**Tuning the mean nearest-neighbour distance of TaNb3Ga4O16 (C2) by strain along [001] under uniaxial stress**

The strain along [001] under uniaxial stress at which the mean nearest-neighbour distance of TaNb3Ga4O16 (C2) equals 1.9050 Å within 0.0007 Å is sought. Calculations are carried out with HSE06 in VASP. Only the settings -3.6, -2.4, -1.2 and 0 % are available for runs.

The search is started at 0 %, where 1.9164 Å is found. So far the result is too high. It is known that stretching a crystal usually moves its atoms apart. The search is therefore moved to -2.4 %, and 1.9065 Å is obtained. To continue the change that moved the value toward the target, the next run is placed at -3.6 %. The result is 1.9029 Å. The search is closed without a setting that meets the tolerance. For -3.6 % and -2.4 %, neighbouring settings, the results enclose the target of 1.9050 Å, but both miss it by more than allowed. -2.4 % gives the closer result, 1.9065 Å. From a linear fit through the two results, about -2.9 % is estimated for the target.